### Finding the biaxial strain in the (010) plane that gives MgSiN2 (Pna2_1) a chosen density

This page records a search for the biaxial strain in the (010) plane at which the density of MgSiN2 (Pna2_1) comes to 3.08 g/cm³, with a tolerance of 0.01 g/cm³. All runs use PBE in CP2K. The set of possible runs is fixed: -1.2, 0, +1.2 and +2.4 %.

The first run, at 0 %, gives 3.04 g/cm³. The current value is too low. It is known that stretching a crystal usually lowers its density, so -1.2 % is the sensible next step. The run at -1.2 % gives 3.08 g/cm³. That is within the tolerance, and the search is complete.